Among 9 crystals of space group Fmm2 that contain chlorine, the aim is to find a crystal with a formation energy of −1.5272 eV/atom, within 0.0400 eV/atom. The calculations use PET-OMat-S in UPET 0.3.1 and treat one candidate at a time.

The table below collects the mean nearest-neighbour distance of the candidates, as found in earlier calculations.

| candidate | mean nearest-neighbour distance (Å) |
|---|---|
| Na3VSb2Cl2 | 2.5848 |
| Cs2Au2Br5Cl | 2.7494 |
| Cu2SiP2Cl2 | 2.1526 |
| Na3VP2Cl2 | 2.4388 |
| Cu2SnP2Cl2 | 2.3413 |
| Rb2SnBr3Cl3 | 2.8254 |
| Na3VAs2Cl2 | 2.4686 |
| Cs2SnI3Cl3 | 2.9684 |
| Cu2GeP2Cl2 | 2.3207 |

Since earlier results for crystals of space group Fmm2 that contain chlorine show that those with a larger mean nearest-neighbour distance mostly have a lower formation energy, the mean nearest-neighbour distance of each candidate offered a guide to where its formation energy would lie.

For the first candidate, Na3VAs2Cl2, the calculated formation energy is −0.7734 eV/atom. The result is too high. Turning to a larger mean nearest-neighbour distance, the next candidate is Rb2SnBr3Cl3 (2.8254 Å), which gives −1.5139 eV/atom. With this, the search has found the crystal it was looking for after two runs.